This section looks for one among 15 crystals that contain hafnium with a formation energy of -1.337 eV/atom, within 0.100 eV/atom. Candidates are calculated one at a time with r2SCAN in VASP 6.6.1. Below, the mean nearest-neighbour distance of each candidate is given. All values stem from earlier calculations.

| candidate | structure | mean nearest-neighbour distance (Å) |
|---|---|---|
| Hf8C5 | R-3m | 2.267 |
| Hf3Nb2SiN6 | P-3m1 | 2.141 |
| Hf2SnO6 | P-3m1 | 2.176 |
| ZrHfTi2N2 | Amm2 | 2.144 |
| Zr5HfAgAu2 | Fmm2 | 2.960 |
| Zr4HfN5 | I4/m | 2.261 |
| HfNb7C2N6 | Pmm2 | 2.207 |
| ScHf5 | P-62m | 3.119 |
| HfW2SnO10 | Pm | 1.892 |
| HfTa2Si6 | C222 | 2.587 |
| ZrHf2GeO8 | I-42m | 1.942 |
| HfMoN2O2 | C2/m | 1.910 |
| Hf5Ge2SnC2 | R3m | 2.373 |
| SrHfO3 | I4/mcm | 2.178 |
| HfTi3 | P6_3/mmc | 2.918 |

Earlier results for crystals that contain hafnium show that those with a larger mean nearest-neighbour distance mostly have a higher formation energy. This guides the choice.

The search starts with ZrHf2GeO8. It gives -3.369 eV/atom. This is too low. So the next candidate should have a larger mean nearest-neighbour distance. It is HfTa2Si6, with a mean nearest-neighbour distance of 2.587 Å. It gives -0.461 eV/atom. By a linear estimate, the target needs a mean nearest-neighbour distance of about 2.393 Å. Among the remaining crystals, Hf5Ge2SnC2 is closest (2.373 Å). It gives -0.128 eV/atom. Against the rule of thumb, Hf5Ge2SnC2 moved the result away from the target. So the mean nearest-neighbour distance is only a rough guide. The search goes on. With the result too high, Hf3Nb2SiN6 is chosen for its smaller mean nearest-neighbour distance of 2.141 Å. It yields -1.275 eV/atom. That matches the target. No further crystal needs to be checked.